We searched among 11 crystals that contain gallium for one with a band gap of 1.678 eV, within 0.200 eV, calculating the band gap of one candidate at a time with PBE0 in VASP 6.6.1. We took the crystal structures as previously relaxed with PBE. The known mean atomic mass of each candidate is given below.

| candidate | mean atomic mass (u) |
|---|---|
| Al2GaIn2Sb5 (R3m) | 96.2 |
| ScAlGaN3 (P3m1) | 30.6 |
| ScAlGa4In2O12 (P1) | 38.6 |
| LaGaO3 (R-3c) | 51.3 |
| Sc2AlGaO6 (R3) | 28.3 |
| Sc3GaIn2N6 (R3) | 43.2 |
| GaAgSeS (I2_12_12_1) | 72.2 |
| GaIn3N4 (P-43m) | 58.8 |
| YGaN2 (P-4m2) | 46.7 |
| AlGa2Sb3 (Cc) | 88.6 |
| ScGaN2 (P-4m2) | 35.7 |

The choice was guided by earlier results for crystals that contain gallium: among them, a higher mean atomic mass mostly came with a smaller band gap.

For the first candidate, Sc3GaIn2N6, the calculation gave 3.289 eV. Since the last result was too high, a candidate with a higher mean atomic mass was taken. For GaIn3N4 (58.8 u), 1.517 eV was obtained. This crystal fell within the tolerance, so the search was complete after two runs.